A crystal with a prescribed volume per atom from among crystals of space group Cm that contain selenium

The question here is which of 9 crystals of space group Cm that contain selenium has a volume per atom of 28.6 Å³, to within 0.4 Å³. I calculated the volume per atom of the candidates one after another with PET-MAD-S 1.6, using UPET 0.3.1. The candidates and their known mean atomic masses are shown in the table below.

| candidate | mean atomic mass (u) |
|---|---|
| ZnGaCuSe3 | 72.59 |
| Hg7Te5SeS | 153.80 |
| TiCu4GeSe6 | 70.71 |
| Cd6Te3SeS2 | 100.03 |
| LiSbSe2 | 71.66 |
| Zn2Cd3TeSe4 | 91.15 |
| Al4Se2SI | 53.10 |
| Zn2AlAgSeS3 | 55.10 |
| LuTa2BiSe8 | 114.80 |

For crystals of space group Cm that contain selenium, previous results indicate that the volume per atom is mostly larger when the mean atomic mass is higher. This guided my selection.

I started the search with ZnGaCuSe3, whose volume per atom came out as 22.2 Å³. That is too low. Moving to a higher mean atomic mass, I calculated LuTa2BiSe8, whose mean atomic mass is 114.80 u, and found 27.8 Å³. With the result too low, I selected Hg7Te5SeS, which has a higher mean atomic mass of 153.80 u. It yielded 33.2 Å³. The search did not yield a crystal with the target value of 28.6 Å³. From the trend in my results and the rule I followed, the mean atomic mass of such a crystal should lie between 114.80 u and 153.80 u, but no candidate that I have not yet computed falls there. The closest was LuTa2BiSe8, with 27.8 Å³.